The question was which of 13 point defects in crystals that contain sulfur had a change in volume per atom of 0.7 %, within 0.1 %. We calculated the change in volume per atom one candidate at a time, with SevenNet-0 in SevenNet 0.13.0.

The table below gave the distance to the site's neighbours for every candidate, taken from earlier calculations.

| candidate | crystal structure | defect | mean distance to neighbours (Å) |
|---|---|---|---|
| Cu2GeS3 | Imm2 | N-doped, cell of 30 atoms | 1.91 |
| Mg2SnPb3S6 | P3m1 | Te-doped, cell of 36 atoms | 3.13 |
| MgZn2HgS4 | P3m1 | Cl-doped, cell of 32 atoms | 2.72 |
| ZnS | R3m | Se-doped, cell of 30 atoms | 2.62 |
| HgS | zinc blende | Cl-doped, cell of 32 atoms | 2.95 |
| Zn3Hg2Se3S2 | R3m | Ga-doped, cell of 30 atoms | 2.38 |
| Pb4SeS3 | I4/mmm | Cl-doped, cell of 32 atoms | 3.15 |
| In2CS | P3m1 | Si-doped, +1% biaxial strain in the (0001) plane, cell of 36 atoms | 1.87 |
| Cu2ZnSnS4 | I-4 | Sb-doped, cell of 32 atoms | 2.56 |
| MgZnSeS | P3m1 | 8.33% Fe | 2.42 |
| In2CdS4 | spinel | P-doped, cell of 28 atoms | 2.57 |
| MgCdSeS | P3m1 | Cu-doped, cell of 36 atoms | 2.43 |
| Re3MoTe4S4 | R3m | Al-doped, cell of 48 atoms | 2.33 |

We relied on a trend from earlier results for point defects in crystals that contain sulfur: a larger distance to the site's neighbours mostly came with a larger change in volume per atom.

Our first calculation was for Al-doped Re3MoTe4S4 and gave a change in volume per atom of 0.3 %.

It was too low, so we went for a crystal with a larger distance to the site's neighbours. That was Cu-doped MgCdSeS, at 2.43 Å, and it came out at -1.1 %.

For Cu-doped MgCdSeS the value went the wrong way, which showed that distance to the site's neighbours did not tell the whole story. The search continued. With the result below the target, we chose Cl-doped HgS, which had a larger distance to the site's neighbours at 2.95 Å, and got 1.4 %.

Joining the last two results with a straight line, we put the target at a distance to the site's neighbours of roughly 2.80 Å. We took Cl-doped MgZn2HgS4, the closest one left at 2.72 Å, and got 0.7 %.

That matched the target of 0.7 %, and the search ended after four runs.